### The strain along [0001] under uniaxial stress at which Tl (hcp) reaches a target transverse strain

For Tl (hcp), we search for the strain along [0001] under uniaxial stress at which the transverse strain equals 0.150 % within 0.030 %. All runs use optB88-vdW in SIESTA 5.4.2. The set of possible settings consists of -1, -0.5, +0.5 and +1 % and nothing in between.

We start at +1 % and obtain -0.287 %. We know that a crystal that is stretched in one direction usually shrinks across it. With the current value too low, this points to -0.5 %, which yields 0.161 %.

The result meets the target 0.150 % within the tolerance, and we stop here after two runs. If we interpolate between the runs, the value reaches exactly 0.150 % at about -0.463 %.